The task: among 10 sulfur-doped crystals that contain tellurium, find one with a substitution energy of −0.983 eV, within 0.050 eV. Each candidate is calculated in turn with rev-vdW-DF2 in VASP.

Each candidate has a known distance to the site's neighbours. These values come from earlier calculations and are listed below.

| candidate | crystal structure | defect | mean distance to neighbours (Å) |
|---|---|---|---|
| NbRhTe2Se2 | Pm | S-doped, cell of 24 atoms | 2.433 |
| WMoTe3Se | P-3m1 | S-doped, cell of 36 atoms | 2.415 |
| Ge2SnTe2Se | P3m1 | S-doped, cell of 24 atoms | 2.849 |
| BiSbTeSe2 | Cm | S-doped, cell of 30 atoms | 2.750 |
| Mo4Te5Se3 | Pm | S-doped, cell of 24 atoms | 2.441 |
| TiPtTe2Se2 | Pm | S-doped, cell of 24 atoms | 2.430 |
| ZrHfTeSe3 | P3m1 | S-doped, cell of 24 atoms | 2.542 |
| Mo2Te3Se | P3m1 | S-doped, cell of 24 atoms | 2.443 |
| TiWTe2Se2 | P-6m2 | S-doped, cell of 24 atoms | 2.416 |
| MoTe2 | P6_3/mmc | S-doped, cell of 24 atoms | 2.428 |

The choice is guided by earlier results. In sulfur-doped crystals that contain tellurium, a larger distance to the site's neighbours mostly comes with a higher substitution energy. Candidate one is S-doped Mo2Te3Se. Its calculated substitution energy is −0.379 eV. Above target, so the search turns to a smaller distance to the site's neighbours. S-doped WMoTe3Se has 2.415 Å and gives −1.302 eV. Next comes a linear estimate: a distance to the site's neighbours of about 2.425 Å. That points to S-doped MoTe2, whose distance to the site's neighbours is 2.428 Å. It gives −0.986 eV. It meets the tolerance. This crystal is the answer, found after three runs.